## A crystal of specified Debye temperature from crystals that contain tellurium

The 11 crystals that contain tellurium are searched for a Debye temperature of 119.0 K, within 5.0 K, by calculating one candidate at a time with PET-MAD-S 1.6 in UPET 0.3.1. The table lists the mean nearest-neighbour distance of each candidate, as obtained in earlier calculations.

| candidate | structure | mean nearest-neighbour distance (Å) |
|---|---|---|
| Mg4Te2SeS | Cm | 2.5768 |
| Re3MoTe4S4 | R3m | 2.4920 |
| Sc8Te3Se5 | Imm2 | 2.7523 |
| Mg2Hg3Te4Se | Imm2 | 2.7538 |
| Mg6Te5Se | Cm | 2.7098 |
| MgSnTeC | R3m | 2.3244 |
| Cd2HgTe3 | P3m1 | 2.8383 |
| GeSnTeSe | R3m | 2.8285 |
| Zn3Cd2TeSe4 | Imm2 | 2.5429 |
| Zn7Te5SeS | Cm | 2.5206 |
| HgTe | P3_121 | 2.6995 |

Among crystals that contain tellurium, those with a larger mean nearest-neighbour distance have mostly had a lower Debye temperature in earlier results, and the choice of candidates follows this.

Starting with Zn7Te5SeS gives 245.3 K.

This is too high, so a crystal with a larger mean nearest-neighbour distance comes next: GeSnTeSe, with 2.8285 Å. It gives 191.5 K.

The result is too high, so Cd2HgTe3 follows, with a larger mean nearest-neighbour distance of 2.8383 Å. It yields 120.5 K.

With the result inside the tolerance of the target, this crystal is the one sought. The search took three runs.